This section searches 10 crystals of space group Fm-3m for a Young's modulus of 68 GPa, with a tolerance of 8 GPa. Each candidate is calculated in turn with PBE using VASP 6.6.1.

Earlier calculations provide the volume per atom for all candidates. These values are collected below.

```
candidate   volume per atom (Å³)
Cr3Mo                     12.658
ZrNbF6                    18.253
Mg7V                      21.608
Rb2CaZnBr6                33.600
Ag2SiF6                   13.530
Ba2MgTeO6                 13.834
Ba2LuNbO6                 14.986
Sr2HfPbO6                 14.870
K2ReCl6                   28.337
AlFe3                     11.815
```

Within crystals of space group Fm-3m, earlier results link a larger volume per atom to a smaller value of Young's modulus in most cases. The candidates are chosen accordingly.

Starting with AlFe3, the Young's modulus is found to be 169 GPa.

The result lies above the target. The search therefore moves to ZrNbF6, whose volume per atom is larger at 18.253 Å³, and obtains 73 GPa.

The crystal therefore meets the requirement, and no further candidate is examined.